## Finding the biaxial strain in the (001) plane that gives MgCdSeS (Pmm2) the wanted volume per atom

At which biaxial strain in the (001) plane does the volume per atom of MgCdSeS (Pmm2) reach 24.830 Å³, within 0.020 Å³? I ran PBEsol calculations in the unnamed code to find out. For this check, the available settings are -3, -2, -1 and 0 %, so the answer has to come from one of those.

First run at -1 %: 25.146 Å³.

The value so far is too high. Since stretching a crystal usually gives it more volume, the next run goes to -2 %, which gives 24.991 Å³.

The last two runs, joined by a straight line, hit the target at roughly -3.0 %. -3 % is the nearest setting I can use, and it gives 24.816 Å³.

That meets the target of 24.830 Å³: -3 % gives 24.816 Å³, after three runs in total.